For AlN (zinc blende), the thickness of a film with (110) faces that gives a mean nearest-neighbour distance of 1.8604 Å, within 0.0010 Å, is sought with SevenNet-0 calculations in SevenNet 0.13.0. Only the settings 6.2, 7.7, 9.3 and 10.8 Å are available for runs.

At 10.8 Å, the result is 1.8677 Å.

The first run used the extreme setting and gave a value that is too high, so only settings on one side remain. The next is 9.3 Å, which gives 1.8601 Å.

That is close enough to 1.8604 Å, within tolerance, so no further run is made.